Which value of the pressure brings LaHO (Fddd) to the wanted volume per atom

The question was what pressure brings the volume per atom of LaHO (Fddd) to 16.06 Å³, give or take 0.10 Å³. I searched for the answer with optB88-vdW in SIESTA 5.4.2. I can't choose the setting freely. The runs can be done at 0, 3, 6, 9 and 12 GPa and at no other values.

I started at 0 GPa and got 17.62 Å³. The last result was too high, and since pressure lowers the volume per atom, 3 GPa was the sensible next setting. That run gave 17.03 Å³. From a linear estimate based on the last two results, the target should lie near 7.9 GPa. I ran the closest available setting, 9 GPa, and got 16.08 Å³. That falls within the tolerance, so I did not need further runs. It took three runs in all.